Screening crystals that contain antimony for a target maximum zone-centre phonon frequency without LO shift

Among 13 crystals that contain antimony, one with a maximum zone-centre phonon frequency without LO shift of 1114 cm⁻¹ to within 20 cm⁻¹ is sought. Candidates are calculated one after another, using PET-OMat-S in UPET. The table below lists the mean nearest-neighbour distance of each candidate, taken from earlier calculations.

```
candidate,mean nearest-neighbour distance (Å)
AlGa2In2Sb5 (R3m),2.729
Ga3InSb2As2 (P3m1),2.600
AlGa2InSb4 (Pm),2.714
AlGa4In3Sb8 (Pm),2.723
Ga3InSbP3 (Pmm2),2.458
Pd7Sb (Fm-3m),2.822
Ni3Pt3Sb2 (P-4m2),2.730
AgAu4Sb (P-6m2),2.796
LuMn2Sb2 (P-3m1),2.778
Mg6SbPN2 (P4/mmm),2.301
Ga2B3SbN6 (P3m1),1.713
MgSiSb2 (P3m1),2.651
AlBSbAs (R3m),2.247
```

Earlier results show that for crystals that contain antimony the maximum zone-centre phonon frequency without LO shift is mostly lower when the mean nearest-neighbour distance is larger. The choice of candidates follows this trend.

The first candidate is LuMn2Sb2, with a calculated maximum zone-centre phonon frequency without LO shift of 193 cm⁻¹. Since the value falls short of the target, the search moves to a smaller mean nearest-neighbour distance and takes Ga2B3SbN6 (1.713 Å). Its result is 1104 cm⁻¹. This lies within the tolerance, which identifies this crystal as the one sought.